Which of 10 crystals that contain oxygen has a Debye temperature of 751.19 K, within 20.00 K? The Debye temperature is calculated with PBEsol in the unnamed plane-wave code, one candidate at a time. The table below collects the volume per atom for every candidate, as found in earlier calculations.

| candidate | structure | volume per atom (Å³) |
|---|---|---|
| Sr3TaGa3Si2O14 | P321 | 13.1 |
| Lu4S5O | C2 | 21.1 |
| Mg2V2O7 | C2/m | 12.0 |
| SrCd2O3 | Immm | 14.7 |
| WSnO5 | Cm | 12.7 |
| Si2CO6 | C2 | 10.3 |
| TiO2 | Pbca | 10.6 |
| Mg2NbO3 | P-3m1 | 9.6 |
| ZrTiPb2O6 | Cm | 13.6 |
| MgTiTa2O8 | P2 | 10.9 |

Among crystals that contain oxygen, a larger volume per atom has mostly gone with a lower Debye temperature in earlier results. The search uses this to pick candidates. First calculated: Sr3TaGa3Si2O14, giving 425.83 K. Below the target. Next is Mg2NbO3, with a volume per atom of 9.6 Å³, which is smaller. The calculation gives 764.94 K. That matches the target 751.19 K within the tolerance, and the search ends after two runs.